# Which biaxial strain in its plane gives the wanted maximum zone-centre phonon frequency without LO shift for MoTeS (single layer)

This search looks for the biaxial strain in its plane that gives MoTeS (single layer) a maximum zone-centre phonon frequency without LO shift of 409.7 cm⁻¹. The tolerance is 1.0 cm⁻¹. Each run uses PBEsol in VASP 6.6.1. Only -1.5, 0, +1.5 and +3 % can be used. Other settings are not available for runs.

The first run is at 0 %. It gives 416.8 cm⁻¹. Too high so far. To find the direction, the next run is at +3 %. The result is 401.7 cm⁻¹. The last two runs define a straight line. It meets the target near +1.4 %. The run is made at +1.5 %, the nearest setting, and gives 409.4 cm⁻¹. This is within the tolerance. The search ends.